Tuning In2BrCl (single layer) to a wanted mean nearest-neighbour distance by varying the biaxial strain in its plane

The question is at which biaxial strain in its plane the mean nearest-neighbour distance of In2BrCl (single layer) reaches 2.9076 Å, within 0.0020 Å. I answered it with PBE calculations in GPAW. You can't pick an arbitrary value here. Runs are possible only at 0, +1, +2 and +3 %.

A first calculation at 0 % comes out at 2.9323 Å.
Too high on the first try, and that try was already at one end of the range. So the remaining candidates all lie on one side, and the next run uses +2 %, giving 2.9067 Å.
That meets the target within the tolerance, and the search ends here.
Between the runs, 2.9076 Å itself would be hit at around +1.93 %.